### Which of the films with (110) faces has the wanted ionisation energy

The target is an ionisation energy of 6.25 eV, within 0.10 eV. There are 10 films with (110) faces to choose from. Each is calculated in turn with HSE06 in VASP. The structures used here were relaxed with PBEsol before these calculations were made.

The band gap of every candidate is known from earlier calculations. We list them below.

| candidate | crystal structure | film | band gap (eV) |
|---|---|---|---|
| LiAlH4(110) | P-43m | 8.5 Å | 4.862 |
| HfPtSn2Te8(110) | – | 11 Å, Hf at the surface | 0.543 |
| Lu2Si2O7(110) | C2/m | 5.3 Å | 5.190 |
| YbH2(110) | Pnma | 5.9 Å | 3.716 |
| InCuTe2(110) | I-42d | 6.5 Å | 0.906 |
| ZnTe(110) | zinc blende | 12.9 Å | 2.629 |
| NaBS2(110) | P2_1/c | 8.5 Å | 3.129 |
| CaH2(110) | fluorite | 5.7 Å | 2.481 |
| Al5B2N7(110) | – | 11 Å, B at the surface | 2.483 |
| SrO(110) | rock salt | 9.1 Å | 2.624 |

Earlier results for films with (110) faces show a trend. Those with a larger band gap mostly have a higher ionisation energy. We use this to guide the choice.

We start with Lu2Si2O7(110), which gives 7.61 eV. The value exceeds the target. YbH2(110), whose band gap is smaller at 3.716 eV, is calculated next. It gives 5.10 eV. The last two results, on a straight line, put the target near 4.391 eV in band gap. The nearest remaining candidate, LiAlH4(110) (4.862 eV), gives 7.45 eV. The search ends without a match. From the results so far and the search rule, the wanted crystal should have a band gap between 3.716 eV and 4.862 eV. No untried candidate lies in that range. The closest result was that of YbH2(110), at 5.10 eV.